# Which biaxial strain in the (001) plane gives Sr2MnO3 (C2/c) the wanted strain normal to the plane

This entry tracks a search over biaxial strain in the (001) plane for Sr2MnO3 (C2/c). The target is a strain normal to the plane of -1.756 % within 0.200 %, and each run uses PET-OMat-S in UPET 0.3.1. Only -2, -1, +1 and +2 % are available as settings for the runs.

Starting point -1 % yields 0.981 %.

Result too high at this point. It is known that a crystal that is stretched in a plane usually gets thinner across it. Following that, +2 % was tried and gave -1.684 %. Close enough to -1.756 %. Done after two runs.